At what biaxial strain in the (001) plane would the in-plane stress of Li6BrClO2 (P4/mmm) reach −2.30 GPa, within 0.20 GPa? Calculations with PBEsol in the unnamed plane-wave code were used to find out. Only a fixed set of settings was available for the simulations: -2, -1, +1 and +2 %.

The initial run was made at +1 % and gave 1.02 GPa. The value so far was too high. Since more stretching needs more tensile stress, the next run used −1 %, which gave −1.12 GPa. A linear estimate from the last two runs put the target near −2.1 %, so the run was made at −2 %, the closest setting available. It gave −2.33 GPa. With that, the target of −2.30 GPa was met, and the search stopped.